The aim was to find the strain along [100] under uniaxial stress that brings the volume per atom of Si3GeO8 (C2) to 13.73 Å³, within 0.01 Å³. I calculated it with PET-OMat-S+D3(BJ) in UPET. My runs can be set up at -2.4, -1.6, -0.8 and 0 % and nowhere else.

At 0 %, the first run gives 13.97 Å³.
The current value is too high. From physics, stretching a crystal usually gives it more volume. The next setting is therefore −1.6 %, and there the value is 13.81 Å³.
A straight line through the two latest runs points to about −2.40 %. The nearest available setting is −2.4 %, where I obtained 13.73 Å³.
This is within the tolerance, so I ended the search here.